This search runs through 11 crystals that contain aluminium one by one. It stops at an effective electron mass of 0.39 mₑ, within 0.02 mₑ. All calculations use r2SCAN in VASP 6.6.1. Earlier calculations supply the band gap for each candidate. The table below gives them.

| candidate | band gap (eV) |
|---|---|
| BeAl2C2 (P-3m1) | 1.4 |
| AlGa3In2N6 (P31m) | 1.7 |
| LaLu2AlO6 (Pmn2_1) | 4.2 |
| LaMgAlO4 (I4mm) | 3.2 |
| Sc2AlIn3N6 (Amm2) | 1.7 |
| Al3Sb2As (P3m1) | 0.8 |
| AlB2N3 (Cmc2_1) | 5.0 |
| GaAl3N4 (P-43m) | 4.0 |
| ScAl2In3N6 (C2) | 2.2 |
| AlIn3O6 (R32) | 2.4 |
| ZrAl2PbO6 (P4/mmm) | 2.1 |

Earlier results for crystals that contain aluminium show a trend. Those with a larger band gap mostly have a larger effective electron mass. This guides the choice.

1. The search starts with AlGa3In2N6. The result is 0.16 mₑ.
2. That is too low. The next candidate has a larger band gap: LaMgAlO4, at 3.2 eV. It gives 0.38 mₑ.

This crystal fits the requirement. No further candidates are needed.